Candidates: 10 crystals with the bcc structure. Target: an elastic constant C12 of 38 GPa, within 6 GPa. Method PET-OMat-S, code UPET, one candidate per run. Previously calculated mean nearest-neighbour distance for each candidate:

| candidate | mean nearest-neighbour distance (Å) |
|---|---|
| Fe | 2.45 |
| Sn | 3.30 |
| Sr | 4.12 |
| Mn | 2.45 |
| Mo | 2.74 |
| Au | 2.86 |
| Nb | 2.87 |
| K | 4.56 |
| Tl | 3.44 |
| Ni | 2.41 |

Trend from earlier results, limited to crystals with the bcc structure: larger mean nearest-neighbour distance, mostly lower elastic constant C12. Candidates are picked accordingly.

Run 1 is K. Its elastic constant C12 is 3 GPa. The value is below the target, so Sr comes next. Its mean nearest-neighbour distance, 4.12 Å, is smaller, and its result is 10 GPa. This is too low, so the next candidate has a smaller mean nearest-neighbour distance: Tl, with 3.44 Å. It gives 23 GPa. Joining the last two results by a straight line, the target corresponds to a mean nearest-neighbour distance near 2.66 Å. Next is Mo, at 2.74 Å, giving 152 GPa. A straight line through the last two results puts the target at a mean nearest-neighbour distance of about 3.36 Å. Of the remaining candidates, Sn comes nearest, with 3.30 Å. It gives 38 GPa. This is the crystal that was looked for, after five runs.